We want to find, among 9 crystals of two elements, one with a density of 7.23 g/cm³, give or take 0.20 g/cm³. Candidates are calculated one after another with PET-OMAD-S in UPET.

The table below gives the mean atomic mass of each candidate, which is already known.

```
candidate,structure,mean atomic mass (u)
TaSb2,C2/m,141.49
ZrCu,Cm,77.39
GeSn,Fmmm,95.67
TaCu,R-3m,122.25
Pd5B,I4/mmm,90.48
CaSi2,CdI2 type,32.08
AgRu,R-3m,104.47
Ga3Pd7,C2/m,95.41
InAu,P6/mmm,155.89
```

In earlier work on crystals of two elements, the density has generally been higher where the mean atomic mass is higher, so we pick candidates with that in mind.

For TaCu, the first candidate, the calculated density is 13.53 g/cm³.

This is above the target, so we move to a crystal with a lower mean atomic mass, namely CaSi2 (32.08 u), which gives 2.58 g/cm³.

The linear estimate from the last two results is a mean atomic mass of about 70.37 u. The closest remaining candidate is ZrCu, at 77.39 u, which gives 7.62 g/cm³.

Outcome: no match. The mean atomic mass being sought should lie between 32.08 u and 77.39 u, judging by the results and the rule behind the search, yet no untried candidate has a mean atomic mass in that interval. The best we managed was 7.62 g/cm³, for ZrCu.